# Ti5C2N3 (R-3m): the biaxial strain in the (0001) plane that gives a chosen density

For Ti5C2N3 (R-3m), the biaxial strain in the (0001) plane is sought at which the density equals 5.388 g/cm³ to within 0.010 g/cm³. The runs use PBEsol in VASP 6.6.1. Calculations can be done at -3, -2, -1 and 0 % and at no other setting.

The first value, obtained at 0 %, is 5.315 g/cm³. It is known that stretching a crystal usually lowers its density. With the current value too low, the search continues at −2 %, which yields 5.469 g/cm³. A linear estimate from the last two runs puts the target at about −0.9 %. The nearest available setting, −1 %, gives 5.391 g/cm³. The result lies close enough to 5.388 g/cm³, so the search stops after three runs.